Screening crystals of space group P3m1 that contain nitrogen for a prescribed density of states near the Fermi level

A crystal with a density of states near the Fermi level of 0.74 states/eV per atom within 0.03 states/eV per atom is sought among 12 crystals of space group P3m1 that contain nitrogen. The calculations, performed one candidate at a time, employ rev-vdW-DF2 in CP2K 2026.2.

For each candidate, the mean nearest-neighbour distance has been determined in earlier calculations. These values are collected below.

```
candidate,mean nearest-neighbour distance (Å)
Al2B2AsN3,1.767
TiMoCN,2.153
NbBrN,2.293
AlGaAsN,2.075
AlBPN,1.916
Al2Ga2AsN3,2.001
Al2In2AsN3,2.104
InBSbN,1.912
HfWCN,2.188
B2SbN,1.800
HfTaCN,2.220
InBPN,2.092
```

Earlier results for crystals of space group P3m1 that contain nitrogen show that those with a larger mean nearest-neighbour distance mostly also have a higher density of states near the Fermi level. This tendency guides the choice of candidates.

The first candidate is AlGaAsN, with a calculated density of states near the Fermi level of 0.14 states/eV per atom. The result being too low, the search proceeds to NbBrN, whose mean nearest-neighbour distance of 2.293 Å is larger. It returns 1.15 states/eV per atom. Drawing a straight line through the last two points, the target corresponds to a mean nearest-neighbour distance near 2.205 Å. Of those left, HfTaCN is closest at 2.220 Å, and its result is 0.19 states/eV per atom. The search ends without a crystal meeting the target of 0.74 states/eV per atom. Given the computed values and the selection rule, a suitable crystal should have a mean nearest-neighbour distance in the range 2.220 Å to 2.293 Å, yet no untried candidate lies in that range. The nearest value, 1.15 states/eV per atom, was obtained for NbBrN.